## A search over the pressure for a target mean nearest-neighbour distance in GeS (rock salt)

The aim is a mean nearest-neighbour distance of 2.6078 Å for GeS (rock salt), within 0.0070 Å, by changing the pressure. Each setting was calculated with PBEsol, using GPAW. Keep in mind that we can only run the calculations at 0, 5, 10 and 15 GPa, so the answer has to be one of those settings.

At 0 GPa, the starting point, the result is 2.6644 Å. The current result is too high, and pressure usually brings the atoms closer together. Putting those two together, the next setting to try was 10 GPa. It gave 2.5688 Å.

Drawing a straight line through the last two results puts the target at roughly 5.9 GPa. The closest setting I could use is 5 GPa, and it gives 2.6112 Å. That is within the tolerance, so the search stops here.